The question is at which pressure the mean nearest-neighbour distance of Sc2ZnSi (P4/mmm) reaches 2.767 Å, within 0.002 Å. I approached it with LDA calculations in SIESTA 5.4.2. No settings other than 0, 1.5, 3, 4.5 and 6 GPa can be used for the runs.

At 1.5 GPa, the calculation gives 2.790 Å. At this point the result is too high. It is known that pressure usually brings the atoms closer together, so the search moves to 3 GPa. This gives 2.778 Å. Linearly, the target would be reached at about 4.4 GPa. The nearest setting available is 4.5 GPa, and it yields 2.766 Å. This lies within the tolerance, so the search ends here.